## The minimum direct gap of crystals of space group Pnma: finding a match to a target

Which of 10 crystals of space group Pnma has a minimum direct gap of 5.4 eV, within 0.2 eV? The minimum direct gap is calculated with HSEsol in VASP 6.6.1, one candidate at a time. The structures were relaxed beforehand with PBEsol. The candidates and their known mean atomic mass are as follows:

```json
[
  {"candidate": "Sr2Si", "mean atomic mass (u)": 67.78},
  {"candidate": "BaH2", "mean atomic mass (u)": 46.45},
  {"candidate": "CaF2", "mean atomic mass (u)": 26.02},
  {"candidate": "HfSnS3", "mean atomic mass (u)": 78.68},
  {"candidate": "AlInTe2", "mean atomic mass (u)": 99.25},
  {"candidate": "TiO2", "mean atomic mass (u)": 26.62},
  {"candidate": "CrPbO4", "mean atomic mass (u)": 53.87},
  {"candidate": "CdTiO3", "mean atomic mass (u)": 41.65},
  {"candidate": "LiHgPO4", "mean atomic mass (u)": 43.21},
  {"candidate": "LaScO3", "mean atomic mass (u)": 46.37}
]
```

In earlier results for crystals of space group Pnma, mean atomic mass and minimum direct gap mostly move in opposite directions, a higher mean atomic mass coming with lower values of minimum direct gap. The next candidate is chosen accordingly.

1. The first result, for LiHgPO4, is 3.2 eV.
2. Too low. Moving to a lower mean atomic mass, the next candidate is CaF2 (26.02 u), which yields 9.9 eV.
3. The last two results, joined by a straight line, suggest a mean atomic mass of about 37.57 u. Among the rest, CdTiO3 (41.65 u) is nearest. It gives 3.7 eV.
4. The value is too low, so TiO2 is tried next for its lower mean atomic mass of 26.62 u. It gives 4.9 eV.

No untried candidate has a mean atomic mass between 26.02 u and 26.62 u, the range indicated by the results and the search rule. The search therefore ends without a hit. Of the crystals tried, TiO2 came closest, at 4.9 eV.